## Reaching a target volume per atom in Al3Ga4As6P (R3m) by adjusting the pressure

The target is a volume per atom of 21.7 Å³ for Al3Ga4As6P (R3m), with a tolerance of 0.1 Å³. Runs with PBE+D4 in CP2K are made at different values of the pressure until it is met. No settings other than 0, 1.5, 3 and 6 GPa can be run.

A first run at 0 GPa gives 22.5 Å³. The value so far is too high. It is known that pressure lowers the volume per atom. The next run therefore uses 3 GPa, which gives 21.7 Å³. This result is within the tolerance. No further run is needed.